**The linear thermal expansion coefficient at 300 K of crystals that contain bismuth and a search for a set value**

We search 10 crystals that contain bismuth for a linear thermal expansion coefficient at 300 K of 14.6 ×10⁻⁶/K, allowing 0.2 ×10⁻⁶/K. One candidate at a time is calculated with PBEsol in VASP.

Table: shear modulus for each candidate, taken from earlier calculations.

```
candidate,structure,shear modulus (GPa)
LuBi2ClO4,P4/mmm,42.1
BaMg2BiAs,C2/m,27.8
MgPdBi,half-Heusler,27.9
InNiBi,half-Heusler,29.0
Mg6BiSb3,Cm,18.6
NiBiSe,P2_13,45.8
KCdBi,P4/nmm,10.7
CsBiSe2,R-3m,19.2
KBiS2,R-3m,24.6
InBiTe2,R-3m,22.8
```

Among crystals that contain bismuth, a higher shear modulus mostly goes with a smaller linear thermal expansion coefficient at 300 K, as earlier results show. The search uses this to pick candidates. Starting with KBiS2, the linear thermal expansion coefficient at 300 K comes out as 18.8 ×10⁻⁶/K. Above the target: the next choice is LuBi2ClO4, with a higher shear modulus of 42.1 GPa, giving 14.6 ×10⁻⁶/K. This crystal is the one sought, and the search ends.